Matching a target formation energy within a set of crystals of three elements

Which of 12 crystals of three elements has a formation energy of -0.711 eV/atom, within 0.050 eV/atom? We calculate the formation energy with MACE-MPA-0 in MACE 0.3.16, one candidate after another.

The following table shows the mean nearest-neighbour distance of each candidate, taken from earlier calculations.

```
candidate,structure,mean nearest-neighbour distance (Å)
AlRuO3,cubic perovskite,1.98
ZrTa3C4,P2_1/m,2.23
Ti2CuIr,P4/mmm,2.67
Co3PtSi4,Amm2,2.34
Zr5Sb3As,P6_3/mcm,2.86
TiCoCu2,Pmmm,2.43
Ge5Se3S2,C2/m,2.76
Zn3Se2S,R3,2.42
ScTaGe4,F222,2.71
NbRuMo,P3m1,2.73
Al8CoNi7,Pmmm,2.49
Zn2SiO4,Pbam,1.87
```

Earlier results establish a rule that holds for crystals of three elements: the mean nearest-neighbour distance and the formation energy mostly rise together. This rule steers the search.

For the first candidate, Al8CoNi7, the calculation yields -0.650 eV/atom.

We continue with TiCoCu2, whose mean nearest-neighbour distance is smaller at 2.43 Å, because the last result is too high. This yields 0.001 eV/atom.

For TiCoCu2, the result departs from the target despite the rule of thumb. The mean nearest-neighbour distance alone does not determine the outcome. We continue with Zn2SiO4, whose mean nearest-neighbour distance is smaller at 1.87 Å, because the last result is too high. This yields -1.996 eV/atom.

A straight line through the last two results crosses the target at a mean nearest-neighbour distance near 2.23 Å. We therefore calculate ZrTa3C4, whose mean nearest-neighbour distance of 2.23 Å is closest, and get -0.737 eV/atom.

The calculation for ZrTa3C4 gives -0.737 eV/atom, which meets the target. The search takes four runs.